Screening crystals that contain gallium by minimum optical phonon frequency

Which of 8 crystals that contain gallium has a minimum optical phonon frequency of 95.8 cm⁻¹, within 2.0 cm⁻¹? We calculate the minimum optical phonon frequency for one candidate at a time with PBEsol in the unnamed code.

Before starting, we gather the volumes per atom of the candidates from earlier calculations, as shown in the table below.

```
candidate   structure  volume per atom (Å³)
Ga5As3P2          R3m                21.605
Y3ScGa2N6          Cm                14.670
GaInO3       P6_3/mmc                11.547
GaInF6            R-3                13.309
ZnAlGaSe4         I-4                23.546
Sc2Ga5InN8      P-42m                12.528
YGaCO          P6_3mc                13.457
AlGaIn4As6       P3m1                26.338
```

Within crystals that contain gallium, earlier results show the volumes per atom and minimum optical phonon frequencies mostly moving in opposite directions, with a larger volume per atom usually meaning a lower minimum optical phonon frequency. This is what guides our choice.

ZnAlGaSe4 goes first, with a minimum optical phonon frequency of 78.5 cm⁻¹.

The value is too low. Ga5As3P2 has a smaller volume per atom, namely 21.605 Å³, so it comes next, giving 45.9 cm⁻¹.

The result for Ga5As3P2 moved away from the target, against the rule of thumb, so the volume per atom is not all that counts. We carry on with the search. To bring the result up, we choose Sc2Ga5InN8, whose volume per atom is smaller at 12.528 Å³. The calculation gives 108.1 cm⁻¹.

A straight line through the last two results puts the target at a volume per atom of about 14.323 Å³. Of the candidates left, Y3ScGa2N6 comes nearest (14.670 Å³), and it gives 95.7 cm⁻¹.

This is the crystal we were looking for, and the search ends here.